Finding the thickness of a film with (100) faces that gives Si2C (Imm2) a chosen surface energy

For Si2C (Imm2), the surface energy is to reach 1.629 J/m², within 0.003 J/m². The thickness of a film with (100) faces needed for this is found with Tersoff calculations in LAMMPS. The available runs are limited to 4.8, 6.5, 8.1 and 9.7 Å.

The first run, at 9.7 Å, gives 1.621 J/m².
The opening run used the extreme setting at one end. Its result was too low. So the search moves inward to 8.1 Å. This gives 1.628 J/m².
That is within the tolerance, so no further run is needed.